Finding the biaxial strain in the (001) plane that gives LaCuSO (P4/nmm) the wanted minimum direct gap

This page tracks a search: what biaxial strain in the (001) plane brings the minimum direct gap of LaCuSO (P4/nmm) to 1.701 eV, to within 0.005 eV? The calculations use PBEsol in CP2K 2026.2. Only -2, -1, 0, +1 and +2 % are available as settings for the runs.

Starting at 0 %, we obtain 1.677 eV. The value is too low. With only one run we cannot tell the direction, so a second run at +2 % follows and gives 1.612 eV. Fitting a straight line to the last two runs puts the target near -0.7 %. We take -1 %, the closest setting, which yields 1.700 eV. The result falls within the tolerance, and we stop after three runs.

For reference, the next table shows each run from this page in the order in which it was made.

\begin{tabular}{lr}
\hline
strain (\%) & minimum direct gap (eV) \\
\hline
0 & 1.677 \\
2 & 1.612 \\
-1 & 1.700 \\
\hline
\end{tabular}